Which of 11 crystals of three elements reaches an elastic constant C11 of 116 GPa within 10 GPa? We answer this by calculating each candidate in turn with MACE-MPA-0 in MACE 0.3.16.

Earlier calculations give the mean nearest-neighbour distance of each candidate, as the table lists.

```
candidate         structure  mean nearest-neighbour distance (Å)
MnNi9Pt2             P4/mmm                                2.546
TaCo2W2              I4/mmm                                2.571
ZnNi3C                Pm-3m                                2.033
MoTe2O9               P-3m1                                1.913
Ta2WN3                P-62m                                2.037
VWN2                 P4/mmm                                2.103
TiAlPt2              P4/mmm                                2.667
TiNbS4                P-4m2                                2.530
RbNbO3     cubic perovskite                                2.221
ZnSnSe2                R-3m                                2.801
Ni2AuPb             Heusler                                2.735
```

Among crystals of three elements, a larger mean nearest-neighbour distance mostly goes with a lower elastic constant C11, according to earlier results. The search uses this to pick the next candidate.

Our first calculation, on ZnSnSe2, returns 72 GPa.

Too low. The next candidate, Ni2AuPb, has a smaller mean nearest-neighbour distance (2.735 Å) and yields 122 GPa.

It is the crystal the search is after, so no further candidate is checked.